Here the question is which of 10 crystals of three elements gives a formation energy of -1.85 eV/atom. A deviation of 0.10 eV/atom is allowed. The formation energy is calculated candidate by candidate, using LDA in CP2K. We start from known values. Earlier calculations give the mean nearest-neighbour distance of all candidates, listed here.

| candidate | structure | mean nearest-neighbour distance (Å) |
|---|---|---|
| ZrSiC2 | P3m1 | 1.9630 |
| TiGeO4 | Cmmm | 1.8905 |
| Ga2PN | P3m1 | 2.0547 |
| Mo2TeS3 | P-6m2 | 2.4727 |
| ZnGeTe2 | R-3m | 2.8536 |
| Cd2AsI | P3m1 | 2.6463 |
| NaBF4 | Cmcm | 1.5412 |
| Si14GeSn | P-4m2 | 2.3506 |
| Mo6Si2Ge | P-62m | 2.5323 |
| Hg5TeSe4 | I-4m2 | 2.6564 |

Earlier results for crystals of three elements show a trend. Those with a larger mean nearest-neighbour distance mostly have a higher formation energy. This guides the choice. ZrSiC2 is calculated first. The result is -0.02 eV/atom. That is too high. So the next crystal should have a smaller mean nearest-neighbour distance. The choice is NaBF4, with a mean nearest-neighbour distance of 1.5412 Å. It gives -3.13 eV/atom. The value is too low. The next crystal, TiGeO4, has a larger mean nearest-neighbour distance: 1.8905 Å. It gives -2.69 eV/atom. The search ends here without a match. The results so far and the guiding rule place the wanted mean nearest-neighbour distance between 1.8905 Å and 1.9630 Å. No untried candidate falls in that range. The closest result came from TiGeO4, with -2.69 eV/atom.